Screening of crystals of space group P3m1 that contain carbon for a specified elastic constant C11

We require a crystal, from 12 crystals of space group P3m1 that contain carbon, whose elastic constant C11 is 178.4 GPa (tolerance 8.0 GPa). Each candidate is calculated in turn with SevenNet 0.13.0 at the SevenNet-l3i5 level. For each candidate, the formation energy from previous calculations is tabulated below.

<table>
<tr><th>candidate</th><th>formation energy (eV/atom)</th></tr>
<tr><td>NbCrSi3C5</td><td>0.00</td></tr>
<tr><td>NbSi7C8</td><td>-0.18</td></tr>
<tr><td>Ti3Mo3Si2C4</td><td>-0.54</td></tr>
<tr><td>TiSi2SnC2</td><td>0.35</td></tr>
<tr><td>HfTa3C2N2</td><td>-0.64</td></tr>
<tr><td>K2Pb2CS</td><td>0.15</td></tr>
<tr><td>VWC</td><td>-0.27</td></tr>
<tr><td>Ti3V3Si2C4</td><td>-0.75</td></tr>
<tr><td>NbMoSi3C5</td><td>0.01</td></tr>
<tr><td>NbWSi3C5</td><td>0.02</td></tr>
<tr><td>TiMo3CN3</td><td>-0.62</td></tr>
<tr><td>ZrNbC</td><td>-0.58</td></tr>
</table>

For crystals of space group P3m1 that contain carbon, previous results indicate that the elastic constant C11 is mostly lower where the formation energy is higher. The choice of the next candidate follows this trend.

The first calculation, for ZrNbC, yields 273.5 GPa. The value exceeds the target. We therefore moved to VWC, whose formation energy is higher at -0.27 eV/atom, and obtained 364.5 GPa. The result for VWC moved away from the target, contrary to the rule of thumb, so the formation energy is not the only factor at work. Since the value is too high, the search moves to a higher formation energy and takes TiSi2SnC2 (0.35 eV/atom), which yields 183.7 GPa. This crystal fits the target, and the search stops here.